Finding the share of Se replaced by Te that gives W3MoSe4S4 (Pm) a specified volume per atom

The task is to find the share of Se replaced by Te at which the volume per atom of W3MoSe4S4 (Pm) reaches 19.8 Å³, within 0.1 Å³. This is answered by calculations with rev-vdW-DF2 in VASP 6.6.1. Runs are possible at 0, 25, 50, 75 and 100 %, and at no intermediate or other setting.

Starting at 75 %, the calculation gives 21.1 Å³. This exceeds the target. To learn which way to go, a second run is made at 25 %, which gives 19.8 Å³. The target is thus met within the tolerance, and the search concludes after two runs.